Take Al2InAsP2 (P3m1). Which shear strain between [1-100] and [11-20] gives it a band gap of 1.230 eV, to within 0.010 eV? We'll find out by running LAK in VASP. We can't pick any setting we like. We can run at 0, +1.12, +2.25 and +3.38 %, and only there.

We start at 0 %. That gives 1.453 eV. The first run used the extreme setting. Its value came out too high. That leaves one direction. We try +2.25 % and get 1.310 eV. A linear estimate from the last two runs says about +3.5 %. Closest available is +3.38 %. It gives 1.231 eV. That is inside the tolerance. We end the search after three runs.